## SiCN2 (Pmn2_1): reaching a target mean nearest-neighbour distance by varying the biaxial strain in the (001) plane

Our aim is a mean nearest-neighbour distance of 1.5428 Å for SiCN2 (Pmn2_1), within 0.0008 Å, by choosing the biaxial strain in the (001) plane. We find the right setting through PBEsol calculations done with the unnamed code. For this question, results are available only for 0, +1, +2 and +3 %.

A first run at 0 % gives a value of 1.5313 Å.

We know that stretching a crystal usually moves its atoms apart. With the current value too low, this points to +1 % as the next setting, and the run there gives 1.5370 Å.

If we draw a straight line through the last two results, it meets the target near +2.0 %. We therefore run at +2 %, the closest available setting, and obtain 1.5427 Å.

The result is within the tolerance of the target value, so no further runs are needed. In total the search took three runs.